The aim is to find the biaxial strain in the (0001) plane at which the mean nearest-neighbour distance of AlGa3O6 (R3) reaches 1.9178 Å, to within 0.0020 Å. This is determined from calculations with PBEsol in VASP 6.6.1. Results can only be obtained for 0, +1, +2 and +3 %.

A first run at 0 % yields 1.9076 Å. At this stage the result is too low. It is known that stretching a crystal usually moves its atoms apart, so the search moved to +2 %, which gave 1.9297 Å. A linear estimate from the last two runs puts the target at roughly +0.9 %. The closest setting available is +1 %, and it gives 1.9184 Å. As this is within the tolerance around the target, the search ends.